Our task is to find, among 8 crystals that contain copper, a crystal whose phonon-limited resistivity at 300 K is 5.94 μΩ cm, within 0.80 μΩ cm. We use PBEsol in the unnamed code and calculate one candidate after another.

Each candidate's Drude plasma energy is known from earlier calculations, as shown in this table:

```
candidate            Drude plasma energy (eV)
MgCu2 (cubic Laves)                     7.500
AlCu5 (P-62m)                           7.905
SrCuPdGe2 (I-4m2)                       5.457
Cu2AgPt (I-4m2)                         6.575
CuPt (I4_1/amd)                         4.434
Ti2CuMo (P4/mmm)                        4.725
Sr2NiCuP2 (P-6m2)                       3.452
Al2Cu (P2_1/m)                          7.700
```

Here is a helpful pattern from earlier results: among crystals that contain copper, the phonon-limited resistivity at 300 K mostly falls as the Drude plasma energy rises. So we let the Drude plasma energy guide our choice. We start with CuPt. Its phonon-limited resistivity at 300 K comes out as 12.50 μΩ cm. Since the result is too high, the next candidate should have a higher Drude plasma energy. We take SrCuPdGe2 (5.457 eV) and get 23.98 μΩ cm. The value for SrCuPdGe2 went the wrong way, even though its Drude plasma energy suggested otherwise. So the Drude plasma energy is not all that counts, and we continue. Since the result is too high, the next candidate should have a higher Drude plasma energy. We take AlCu5 (7.905 eV) and get 3.51 μΩ cm. With a straight line through the last two results, the target should be at a Drude plasma energy of about 7.614 eV. Nearest to that among the rest is Al2Cu, at 7.700 eV, which gives 6.29 μΩ cm. That is the crystal we wanted. The search ends here.